# Crystals of four elements: locating a crystal with a chosen longitudinal speed of sound

Target: a longitudinal speed of sound of 4.13 km/s, within 0.20 km/s. Candidates: 10 crystals of four elements. Method: PBEsol in VASP, one candidate per run. We already know the mean atomic mass of all candidates. The table shows it.

```
candidate,mean atomic mass (u)
LuScSi2O7 (C2),35.28
Ta2SbAsO8 (P1),57.21
MgCdC2O6 (R-3),25.67
Sr2CdSe2F2 (P-4m2),69.08
Ti2GeSnO8 (P-1),34.59
Sc2AlInN4 (P-4m2),35.97
YScAl2O6 (P-3m1),28.38
LiCo2AgO4 (C2/m),37.08
MgHgGe2As4 (I-4),83.73
Al3SbAsP (Cm),51.43
```

For crystals of four elements, mean atomic mass and longitudinal speed of sound mostly move in opposite directions in earlier results. A higher mean atomic mass therefore suggests a lower longitudinal speed of sound.

We start with LiCo2AgO4. It gives 5.23 km/s. Too high, so a crystal with a higher mean atomic mass is tried: Al3SbAsP, at 51.43 u, which gives 5.76 km/s. Against expectation, Al3SbAsP moved the result away from the target. Mean atomic mass is only part of the picture. The search continues. Since the value is too high, we try Sr2CdSe2F2. Its mean atomic mass of 69.08 u is higher. The result is 4.18 km/s. This is the crystal sought. In total, three runs were made.